**Screening crystals of three elements by minimum direct gap**

The aim is to find, among 8 crystals of three elements, one with a minimum direct gap of 1.294 eV ± 0.050 eV. Candidates are calculated one by one with optB86b-vdW in VASP 6.6.1. Relaxation of the structures was done earlier with rev-vdW-DF2, not with the method used here.

We already have the mean atomic mass for every candidate, as follows.

```
candidate       mean atomic mass (u)
AlBN2 (Pmm2)                    16.5
WMoS4 (P-6m2)                   68.0
W2SeS3 (P3m1)                   90.5
WMoTe4 (P-6m2)                 131.7
BSbN2 (P-3m1)                   40.1
WTeSe (Imm2)                   130.1
AlB2P3 (Cmcm)                   23.6
B6PN5 (R32)                     13.8
```

For crystals of three elements, a higher mean atomic mass mostly goes with a smaller minimum direct gap. The choice of candidate follows this.

WMoTe4 is calculated first. The minimum direct gap is 0.899 eV.

The value is below the target, so we pick a lower mean atomic mass. W2SeS3 has 90.5 u and gives 1.396 eV.

The result exceeds the target. We move to WTeSe, with a higher mean atomic mass of 130.1 u, and get 1.013 eV.

The search ends without a match. Based on the results so far and the search rule, the wanted crystal should have a mean atomic mass between 90.5 u and 130.1 u. No untried candidate falls in that range. The closest result was for W2SeS3, at 1.396 eV.